For HfTiI8 (P2), the strain along [010] under uniaxial stress is varied until the volume per atom comes to 37.90 Å³, within 0.02 Å³. The calculations use PBE+D3(BJ) in GPAW. Only the settings -1, -0.5, 0, +0.5 and +1 % are available for runs.

A first calculation at 0 % yields 38.12 Å³.

Because stretching a crystal usually gives it more volume, a value that is too high calls for a move toward −1 %. That run gives 37.90 Å³. That meets the target of 37.90 Å³. Search complete.